Determination of the biaxial strain in the (0001) plane at which TiMoN2 (P3m1) reaches a target mean nearest-neighbour distance

The question is at which biaxial strain in the (0001) plane the mean nearest-neighbour distance of TiMoN2 (P3m1) equals 2.1367 Å, to within 0.0010 Å. It is answered by PBE calculations carried out in VASP 6.6.1. Runs are available only at the following settings: -3, -2, -1 and 0 %.

The initial calculation at 0 % yields 2.1460 Å. The current result is too high. It is known that stretching a crystal usually moves its atoms apart. Accordingly, -1 % is chosen next. Result: 2.1370 Å. The search is terminated: the tolerance is satisfied after two runs.